Tuning the volume per atom of PbSb2O6 (R-3m) by pressure

The volume per atom of PbSb2O6 (R-3m) should come to 12.53 Å³, within 0.02 Å³. The pressure that achieves this is sought with r2SCAN in VASP 6.6.1. The available settings are 0, 1.5, 3 and 4.5 GPa, and nothing in between can be run.

Starting at 0 GPa yields 12.92 Å³. Current value: too high. It is known that pressure lowers the volume per atom. Accordingly, 1.5 GPa comes next and gives 12.78 Å³. Drawing a straight line through the last two results puts the target at about 4.2 GPa. The run at 4.5 GPa, the nearest setting, gives 12.53 Å³. Here the search ends, since the result is within the tolerance.

Listed here in chronological order are all the runs just described.

```
pressure (GPa)  volume per atom (Å³)
0                              12.92
1.5                            12.78
4.5                            12.53
```